A series of MACE-MPA-0 calculations with MACE was used to identify the share of Rb replaced by K at which the volume per atom of RbCdCl3 (cubic perovskite) comes to 29.44 Å³, within 0.02 Å³. Calculations are available only at the following settings: 0, 25, 50, 75 and 100 %.

The first run, at 0 %, gives 29.67 Å³. The first run used the extreme setting and returned a value that was too high. This left settings on a single side of it, of which 25 % was tried next. The result was 29.56 Å³. A straight line through the last two runs reaches the target at about 52 %. The nearest available setting, 50 %, gives 29.45 Å³. The tolerance is thus satisfied, and the search terminates after three runs.